At which strain along [100] under uniaxial stress does the volume per atom of Cr2Al (I4/mmm) reach 12.26 Å³, within 0.01 Å³? I answer this with PBEsol calculations in the unnamed plane-wave code. Runs were possible only at -2, -1, 0, +1 and +2 %, so the answer is limited to these settings.

The first run, at 0 %, gives 12.20 Å³.

So far the result is too low, and stretching a crystal usually gives it more volume. I therefore tried +1 % next and got 12.26 Å³. This is within the tolerance, so I stopped after two runs.